# Tuning the lattice parameter c of Al2GaInN4 (P-6m2) through the pressure

This section searches for the pressure at which Al2GaInN4 (P-6m2) has a lattice parameter c of 8.80 Å, within 0.01 Å. The runs use PBE+D3(BJ)-ATM in the unnamed plane-wave code. At present, the runs are limited to 0, 2, 4, 6 and 8 GPa.

The search opens with a run at 0 GPa, which gives 9.01 Å. It is known that pressure usually shortens the lattice parameters. With the current value too high, the next setting is 4 GPa, and it gives 8.89 Å. Still short of the target, though in the right direction. Going on to 6 GPa gives 8.84 Å. A straight line through the last two runs reaches the target at about 7.6 GPa. The nearest available setting is 8 GPa, which gives 8.80 Å. This is within the tolerance, so the search ends here.

In the order in which they were made, the runs described above are as follows.

| pressure (GPa) | c (Å) |
|---|---|
| 0 | 9.01 |
| 4 | 8.89 |
| 6 | 8.84 |
| 8 | 8.80 |